Search for a specified minimum direct gap among films with (110) faces

This memo describes a search among 15 films with (110) faces for one with a minimum direct gap of 1.5 eV, within 0.2 eV. Candidates are calculated one by one with LDA in the unnamed plane-wave code. The following table summarises the mean nearest-neighbour distance of the candidates, taken from earlier calculations.

| candidate | crystal structure | film | mean nearest-neighbour distance (Å) |
|---|---|---|---|
| AlAgTe2(110) | I-42d | 6.6 Å | 2.593 |
| TiO2(110) | rutile | 9.6 Å | 1.866 |
| Li2SiO3(110) | Cmc2_1 | 9.2 Å | 1.672 |
| MgV2O6(110) | C2/m | 12.7 Å | 1.727 |
| In4Se3(110) | Pnnm | 9.3 Å | 2.698 |
| InSb(110) | zinc blende | 4.6 Å | 2.752 |
| BN(110) | zinc blende | 11.5 Å | 1.516 |
| SiO2(110) | rutile | 8.9 Å | 1.720 |
| PbTe(110) | rock salt | 13.5 Å | 3.037 |
| SiS2(110) | I-42d | 17.1 Å | 2.098 |
| Ga2SbP(110) | – | 9 Å, P at the surface | 2.428 |
| CaF2(110) | fluorite | 20.7 Å | 2.278 |
| GaSb(110) | – | 9 Å, Sb at the surface | 2.608 |
| AlN(110) | zinc blende | 13.8 Å | 1.847 |
| In3Sb2As(110) | – | 14 Å, As at the surface | 2.710 |

Earlier results for films with (110) faces show that those with a larger mean nearest-neighbour distance mostly have a smaller minimum direct gap. This guides the choice of the next candidate.

The search begins with SiO2(110). Its minimum direct gap is calculated as 3.6 eV. To lower the result, the next crystal has a larger mean nearest-neighbour distance: CaF2(110), at 2.278 Å. Its calculation gives 6.0 eV. The calculation for CaF2(110) runs against the rule of thumb, moving the result away from the target. Other influences besides the mean nearest-neighbour distance must be present. The search continues. Since the result exceeds the target, the next candidate should have a larger mean nearest-neighbour distance. This is PbTe(110) (3.037 Å), which gives 0.7 eV. Drawing a straight line through the two most recent results gives a mean nearest-neighbour distance of roughly 2.922 Å. Among those left, InSb(110) (2.752 Å) is nearest and yields 1.3 eV. This crystal matches the target of 1.5 eV within the tolerance. The search ends after four runs.